The question is which of 9 films that contain hydrogen has an ionisation energy of 4.967 eV, within 0.070 eV. We calculate the ionisation energy with LDA in VASP 6.6.1, one candidate at a time. The structures weren't relaxed again. They had been relaxed with PBEsol before. We can start from what earlier calculations tell us, namely the band gap of each candidate:

| candidate | crystal structure | film | band gap (eV) |
|---|---|---|---|
| Sr2Ca2H7Cl(010) | – | 14 Å, Cl at the surface | 2.8 |
| BaTlSiH(11-20) | P3m1 | 4.5 Å | 0.2 |
| Rb4HCl3(110) | P4/mmm | 16.1 Å | 2.8 |
| CuH(11-20) | wurtzite | 4.2 Å | 0.8 |
| Sr2Ca2H7F(010) | – | 14 Å, F at the surface | 2.7 |
| SrCdSnH2(11-20) | P3m1 | 11.9 Å | 0.3 |
| CaH2(110) | fluorite | 11.4 Å | 0.4 |
| Sr2Ca2H7Br(010) | – | 14 Å, Br at the surface | 2.9 |
| SrCaH4(010) | Pmc2_1 | 20.8 Å | 2.6 |

The choice is guided by earlier results for films that contain hydrogen, in which a larger band gap mostly came with a higher ionisation energy.

First we calculate Sr2Ca2H7Br(010). The result is 5.962 eV.

Too high. We go to a smaller band gap and take CuH(11-20), whose band gap is 0.8 eV. That gives 4.918 eV.

So this crystal is the match, and the search ends after two runs.